Objective: a lattice parameter b of 8.548 Å ± 0.004 Å for AlIn3Sb2N2 (Cmm2), reached by adjusting the pressure. Method: r2SCAN, run in VASP. Calculations are restricted to the settings 0, 1, 2 and 3 GPa.

At 2 GPa, the first calculation yields 8.521 Å. The result so far is too low, and pressure usually shortens the lattice parameters. On that basis the search continues with 1 GPa, which returns 8.547 Å. This is within tolerance of the target, and the search ends.